Search among 13 crystals that contain hafnium for one with a formation energy of -2.797 eV/atom, with a tolerance of 0.100 eV/atom. The formation energy of each candidate is calculated in turn, with PBEsol in VASP. Earlier calculations already give the mean nearest-neighbour distance of every candidate, listed below.

```
candidate     structure  mean nearest-neighbour distance (Å)
ScHfSi         P6_3/mmc                                 2.75
HfNbO4           P4/mmm                                 2.15
ScHfCo4Si4         Cmmm                                 2.35
Hf2SiGeO8          Cmmm                                 1.87
ZrHfTi2Si8           Pm                                 2.52
ThHfSi2O8         I-4m2                                 1.74
Hf2Sb2O7          Fd-3m                                 2.12
HfAg2PbO4         P-3m1                                 2.09
SrHfSnPbO6       P4/mmm                                 2.20
HfTiTaO6           Imm2                                 2.11
Hf3Co4Ni2Si6       Fmmm                                 2.35
HfVW2O8            C222                                 1.95
Zr3HfTiN5            Cm                                 2.21
```

Within crystals that contain hafnium, earlier results mostly pair a larger mean nearest-neighbour distance with a higher formation energy. The selection follows this. A first calculation on Zr3HfTiN5 returns -1.943 eV/atom. Too high. Next is HfVW2O8, which has a smaller mean nearest-neighbour distance (1.95 Å), giving -2.386 eV/atom. With the value too high, Hf2SiGeO8 comes next for its smaller mean nearest-neighbour distance of 1.87 Å, and it gives -2.855 eV/atom. This is the crystal we were looking for, so the search stops here.